# Screening crystals of three elements by their mean nearest-neighbour distance

Suppose we want a crystal with a mean nearest-neighbour distance of 1.9139 Å, give or take 0.0300 Å, among 11 crystals of three elements. We calculate the mean nearest-neighbour distance of the candidates one by one with PET-OMat-S+D3(BJ), using UPET 0.3.1. For each candidate we already know the mean atomic mass, as the following table shows.

```
candidate,structure,mean atomic mass (u)
TlCuSe2,I-42d,106.5
Cd3TeSe2,I-4m2,103.8
GaCuO2,R-3m,41.3
AlGa2As3,P3m1,65.2
HfSO,P2_13,75.5
Zn2CdSe3,P3m1,80.0
PtSn2S6,P-3m1,69.4
TiGeO4,Cmmm,30.7
YAlN2,P4/mmm,36.0
Sn3Se5S,R3,87.0
GaInN2,R-3m,53.1
```

Our choice was guided by earlier results for crystals of three elements, which show that those with a higher mean atomic mass mostly also have a larger mean nearest-neighbour distance.

We begin the search with AlGa2As3 and obtain a mean nearest-neighbour distance of 2.4562 Å. That is too high. The next candidate should have a lower mean atomic mass, so we choose TiGeO4, with 30.7 u, and obtain 1.9216 Å. This crystal fulfils the target of 1.9139 Å. It is the one we were looking for, found after two runs.